The question here is which of the 12 crystals of three elements comes to a volume per atom of 10.55 Å³, to within 0.60 Å³. Calculations are done one candidate at a time, with PBEsol in VASP.

Known values of mean atomic mass for all candidates:

| candidate | structure | mean atomic mass (u) |
|---|---|---|
| La3ScN | Pm-3m | 95.1 |
| MgBeSe2 | R-3m | 47.8 |
| NaNbS3 | Amm2 | 42.4 |
| SiTeO4 | Cmmm | 36.6 |
| CoNiRu2 | Pmm2 | 79.9 |
| Hf3W2C5 | I-4m2 | 96.3 |
| Cu3SbTe4 | Fmm2 | 102.8 |
| Cd2TeS | P3m1 | 96.1 |
| Cd4TeS3 | P-43m | 84.2 |
| FeNiSn2 | P6/mmm | 88.0 |
| MgGa6Fe6 | P6/mmm | 59.8 |
| Ca3V2O8 | C2/m | 26.9 |

For crystals of three elements, earlier results link a higher mean atomic mass to a larger volume per atom in most cases, so candidates were chosen with this in mind.

Starting with Cu3SbTe4, the calculated volume per atom is 27.22 Å³. To bring the value down, a candidate with a lower mean atomic mass is needed. SiTeO4, whose mean atomic mass is 36.6 u, gives 10.95 Å³. This crystal is therefore the one sought, and the search ends here.